The aim of this series is to determine at which pressure the volume per atom of AlPt (P2_13) reaches 14.33 Å³, within 0.02 Å³. Calculations with MEAM in LAMMPS 22 Jul 2025 are used to answer this. The runs are restricted to 0, 2.5, 5 and 7.5 GPa, and no other settings are available.

The initial run was made at 0 GPa and produced 14.50 Å³.

It is established that pressure lowers the volume per atom. Given that the value so far is too high, the next setting to examine is 5 GPa, and its result is 14.19 Å³.

On a straight-line estimate through the last two results, the target lies at about 2.7 GPa. The next run was therefore made at 2.5 GPa, the nearest possible setting, and gave 14.34 Å³.

The search is therefore complete, having required three runs in total.